Selecting germanium-doped crystals by substitution energy

Target: a substitution energy of 3.5 eV (within 0.1 eV) among 13 germanium-doped crystals. Candidates are calculated one at a time with PBEsol using Quantum ESPRESSO 7.5. The table lists the distance to the site's neighbours of every candidate, taken from earlier calculations.

| candidate | crystal structure | defect | mean distance to neighbours (Å) |
|---|---|---|---|
| TaMoCN | R3m | Ge-doped, cell of 28 atoms | 2.50 |
| AlNi | CsCl type | Ge-doped, cell of 32 atoms | 2.46 |
| CaSiSnO5 | C2/c | Ge-doped, cell of 32 atoms | 1.76 |
| ScBS3 | I-4m2 | Ge-doped, cell of 25 atoms | 2.33 |
| Nb6AlAs | Pm-3 | Ge-doped, cell of 32 atoms | 2.86 |
| Ti5Si3 | P6_3/mcm | Ge-doped, cell of 32 atoms | 2.72 |
| SiC | P6_3mc | Ge-doped, cell of 32 atoms | 1.95 |
| AlGa2AsP2 | P3m1 | Ge-doped, cell of 24 atoms | 2.43 |
| B2PN | P3m1 | Ge-doped, cell of 36 atoms | 1.96 |
| RbMgBO3 | P6_3/mmc | Ge-doped, cell of 36 atoms | 1.78 |
| AlGaInN3 | P3m1 | Ge-doped, cell of 24 atoms | 1.96 |
| MnCo2Si | Heusler | Ge-doped, cell of 32 atoms | 2.44 |
| VO2 | P4_2/mnm | Ge-doped, cell of 24 atoms | 1.90 |

In earlier results for germanium-doped crystals, those whose distance to the site's neighbours is larger mostly have a lower substitution energy. The selection follows this rule, restricted to germanium-doped crystals. The search begins with Ge-doped Ti5Si3, whose substitution energy comes out at 0.2 eV. This is too low, so a crystal with a smaller distance to the site's neighbours is next: Ge-doped VO2, with 1.90 Å. It gives 2.4 eV. The next candidate, Ge-doped CaSiSnO5, has a smaller distance to the site's neighbours of 1.76 Å and gives 3.5 eV. The search stops here, since this crystal meets the target. Total: three runs.